Question: which of 13 crystals of three elements has a refractive index of 1.86, within 0.05? We calculate the refractive index one candidate at a time, using LDA in Quantum ESPRESSO. Structure relaxation was done separately, with PBE. We already have band gaps for all candidates from earlier calculations. They are listed below.

```
candidate                  band gap (eV)
Li2ZrN2 (P-3m1)                    1.636
Cs2PdCl6 (Fm-3m)                   1.348
KZnF3 (cubic perovskite)           3.445
BaTiO3 (Amm2)                      2.294
SrTiO3 (cubic perovskite)          1.759
ZrPtGe (half-Heusler)              1.188
YAuO2 (P6_3/mmc)                   2.668
Cs2PtBr6 (Fm-3m)                   1.290
LaYO3 (P3m1)                       3.918
RbIO3 (R3m)                        2.740
Li2HfN2 (P-3m1)                    1.795
MgZnO2 (R-3m)                      2.378
KNO3 (R3m)                         2.872
```

We pick candidates using earlier results for crystals of three elements. In that group, a larger band gap mostly means a lower refractive index.

1. First up is KNO3, with a refractive index of 1.47.
2. Too low. We move to a smaller band gap and try BaTiO3 (2.294 eV). The result is 2.37.
3. From a linear estimate, the target sits at a band gap of about 2.622 eV. YAuO2 (2.668 eV) is the closest candidate left. We get 2.35.
4. Above target. The next choice is RbIO3, with a larger band gap of 2.740 eV. Its result is 1.86.

The result is close enough to the target. So this crystal is the one we wanted.